The aim of this search is to find the share of Zn replaced by Cd at which the volume per atom of Zn3WN4 (Pmn2_1) reaches 12.6 Å³, within 0.2 Å³. The question is answered with PET-OMat-S calculations in UPET 0.3.1. For this question, the available settings are 0, 16.7, 66.7, 83.3 and 100 %. Runs at any setting in between cannot be made.

The initial run is made at 100 % and gives 15.8 Å³. The search began at one of the two extreme settings, and the value obtained there was too high. This leaves only the settings on a single side as options, and 66.7 % was run next. It gave 14.7 Å³. The last two runs define a straight line that crosses the target at about 3 %. Of the available settings, 0 % is closest, and it yields 12.6 Å³. This meets the target: at 0 % the result is 12.6 Å³, close enough to 12.6 Å³. The search took three runs.